There are 13 crystals that contain aluminium to choose from. The aim is an effective electron mass of 0.15 mₑ, within 0.02 mₑ. Candidates are calculated one after the other with PBE in Quantum ESPRESSO 7.5. The band gap of each candidate is known from earlier calculations. The values are listed below.

| candidate | structure | band gap (eV) |
|---|---|---|
| Y2ScAlO6 | Cm | 3.844 |
| GaAlP2 | Pmc2_1 | 1.455 |
| ZnAl4CdO8 | F-43m | 3.106 |
| Al2Ga6P7N | Pm | 0.754 |
| Al5As4P | R3m | 1.429 |
| Al2In4As3P3 | P3m1 | 0.405 |
| AlGaSbAs | Cm | 0.341 |
| Sc3AlInN5 | Cm | 1.291 |
| AlIn3B2N6 | P31m | 0.762 |
| ScAl2InN4 | I-4 | 2.453 |
| Y3Al2InN6 | P3m1 | 1.189 |
| AlB3N4 | R3m | 2.939 |
| AlGa2In3AsP5 | P1 | 0.694 |

Among crystals that contain aluminium, a larger band gap mostly goes with a larger effective electron mass. We use this to guide the search.

The starting candidate is Al2In4As3P3. The value obtained is 0.05 mₑ.

Too low. We move to a larger band gap and select Y3Al2InN6, with 1.189 eV. There the value is 0.19 mₑ.

A straight line through the two latest results suggests a band gap of about 0.965 eV. Since AlIn3B2N6 lies nearest, at 0.762 eV, it is calculated next. The value is 0.15 mₑ.

This crystal meets the requirement, and the search ends.